## Searching crystals that contain titanium for a target formation energy

The search covers 12 crystals that contain titanium. The goal is a formation energy of -2.34 eV/atom, within 0.10 eV/atom. Each candidate is calculated in turn with PBE in GPAW 26.7.0.

The candidates and their mean nearest-neighbour distances from earlier calculations are listed in the table.

```
candidate             mean nearest-neighbour distance (Å)
Na3TiF8 (Cmcm)                                       2.02
ZrTiSi2 (Pmn2_1)                                     2.55
Ti2NbVSi4 (Pmm2)                                     2.57
TiCu (P4/mmm)                                        2.72
Hf4Ti2SiGeO16 (Pmmm)                                 1.94
Ti4AlMo2Sn (R-3m)                                    2.73
Ti4H5 (P-42m)                                        1.88
TiAl2Mo (P4/mmm)                                     2.76
HfTiN2 (P4/mmm)                                      2.21
SrTi2PbO6 (Fm-3m)                                    2.14
CsTiCl3 (P6_3/mmc)                                   2.75
Ba2TiPbO6 (Fm-3m)                                    2.20
```

The candidates are crystals that contain titanium. In earlier results for such crystals, a larger mean nearest-neighbour distance mostly went with a higher formation energy. This rule guides the search.

The first candidate is TiCu. Its formation energy comes out at -0.06 eV/atom. Since this exceeds the target, the search moves to a smaller mean nearest-neighbour distance. Na3TiF8 has 2.02 Å and gives -2.80 eV/atom. By a straight line through the last two results, the target lies near a mean nearest-neighbour distance of 2.14 Å. SrTi2PbO6 comes closest among the rest (2.14 Å) and gives -2.69 eV/atom. A straight line through the last two results reaches the target at a mean nearest-neighbour distance near 2.52 Å. The closest candidate still left is ZrTiSi2 (2.55 Å), which gives -0.84 eV/atom. A straight line through the last two results puts the target at a mean nearest-neighbour distance of about 2.22 Å. Of the candidates left, HfTiN2 is closest, at 2.21 Å. It gives -1.66 eV/atom. This is above the target. A candidate with a smaller mean nearest-neighbour distance is needed, and Ba2TiPbO6 (2.20 Å) is chosen. It gives -2.36 eV/atom. This crystal matches the target. The search ends after six runs.